Question: at which strain along [001] under uniaxial stress does the minimum direct gap of W2SeS3 (Pmm2) reach 1.590 eV, within 0.009 eV? Calculations with GFN1-xTB in tblite answer it. The calculations can be done at -1, 0, +1 and +2 % and at no other setting.

Start at 0 %. Result: 1.654 eV.

A second run is needed to find the direction, since the value is too high. At +1 % it gives 1.593 eV.

At +1 % the value is 1.593 eV. The target is met after two runs.